# Which of the crystals of four elements has the wanted Young's modulus?

We look for a crystal with a Young's modulus of 67 GPa, within 2 GPa. There are 13 crystals of four elements to choose from. Each candidate is calculated on its own, with LDA in CP2K. Here is the mean nearest-neighbour distance for each candidate, taken from earlier calculations.

| candidate | structure | mean nearest-neighbour distance (Å) |
|---|---|---|
| TiSnSeS3 | P3m1 | 2.4893 |
| Al3GaBiAs3 | R3m | 2.4676 |
| HgSnTeSe | Pm | 2.8430 |
| TiVCN | P4/mmm | 2.0544 |
| Al2GaSbAs2 | P3m1 | 2.4678 |
| Al2GaInSb4 | Pm | 2.6505 |
| Cs2AlInCl6 | Fm-3m | 2.6447 |
| Cu2HgSiTe4 | Ama2 | 2.5739 |
| AlAsPN | R3m | 2.0619 |
| In4SbAsP2 | P-42m | 2.5928 |
| CrAgTeSe | R3m | 2.6067 |
| Bi2Sb4Te3Se6 | C2/m | 2.8749 |
| Mo2TeSeS2 | R3m | 2.4677 |

Earlier results for crystals of four elements show a pattern. Those with a larger mean nearest-neighbour distance mostly have a lower Young's modulus. This guides our choice.

The first candidate is Cs2AlInCl6. The calculation gives 30 GPa. This is too low. So we pick a crystal with a smaller mean nearest-neighbour distance: Cu2HgSiTe4, with 2.5739 Å. It gives 62 GPa. The value is below the target. So the next crystal should have a smaller mean nearest-neighbour distance. TiSnSeS3 has 2.4893 Å, and it gives 69 GPa. This matches the target of 67 GPa. The search ends here.